# Selection from crystals of space group Cm for a given minimum direct gap

Goal: among 13 crystals of space group Cm, one with a minimum direct gap of 3.04 eV, within 0.10 eV. Candidates run one by one with PBE0@PBE in GPAW. All structures had been relaxed with PBEsol before these calculations.

Mean atomic mass is known for all candidates and listed here:

<table>
<tr><th>candidate</th><th>mean atomic mass (u)</th></tr>
<tr><td>Nb2B2SO7</td><td>29.3</td></tr>
<tr><td>MgZn3O4</td><td>35.6</td></tr>
<tr><td>Al2GaInO6</td><td>33.5</td></tr>
<tr><td>Al2InN3</td><td>35.1</td></tr>
<tr><td>Mg2Zn2Te3S</td><td>74.3</td></tr>
<tr><td>AlGa2InS6</td><td>47.4</td></tr>
<tr><td>AlGaInSb3</td><td>96.1</td></tr>
<tr><td>AlGaInP3</td><td>50.7</td></tr>
<tr><td>Cs6ZnSnSe6</td><td>104.0</td></tr>
<tr><td>Al3Ga2InN6</td><td>34.9</td></tr>
<tr><td>MgAl4GeN6</td><td>24.1</td></tr>
<tr><td>MgZnSi2O6</td><td>24.2</td></tr>
<tr><td>AlGaInAs3</td><td>72.7</td></tr>
</table>

For crystals of space group Cm, earlier results link a higher mean atomic mass mostly to a smaller minimum direct gap, which guides the next choice. Start with Al3Ga2InN6. Its minimum direct gap is 3.79 eV. To bring the result down, AlGa2InS6 was tried, having a higher mean atomic mass of 47.4 u. It gives 3.01 eV. Done: AlGa2InS6 gives 3.01 eV, in two runs.